### Which biaxial strain in the (001) plane brings MnFeCo2 (Imm2) to the wanted density of states near the Fermi level

Here is how I looked for the biaxial strain in the (001) plane that brings the density of states near the Fermi level of MnFeCo2 (Imm2) to 0.97 states/eV per atom, within 0.01 states/eV per atom. All runs used PBEsol in GPAW. Runs are possible at -2.4, -1.2, 0, +1.2 and +2.4 % and at no setting in between.

The run at -1.2 % came first, with 1.05 states/eV per atom.

Since the value was too high and a single run gives no direction, I tried 0 % next and got 1.01 states/eV per atom.

A straight line through the last two runs reaches the target at about +1.2 %. The nearest setting available is +1.2 %, which gave 0.97 states/eV per atom.

Since that falls inside the tolerance, no further runs were needed. In total it took three runs.